Finding the biaxial strain in its plane at which GaSe (single layer) has the film height we want

Here is the question. At which biaxial strain in its plane does the film height of GaSe (single layer) reach 4.780 Å, within 0.006 Å? We answer it with PET-OMat-S calculations in UPET. Nothing between the listed points is computed. The available settings are -2, -1, 0, +1 and +2 %.

The search begins at 0 %, which gives 4.815 Å. That is too high. One run does not tell us which way to go, so we try -2 %. It gives 4.873 Å. Draw a straight line through the last two runs. It hits the target at about +1.2 %. The nearest setting we can use is +1 %, and it gives 4.784 Å. This is close enough to 4.780 Å. We are done, after three runs.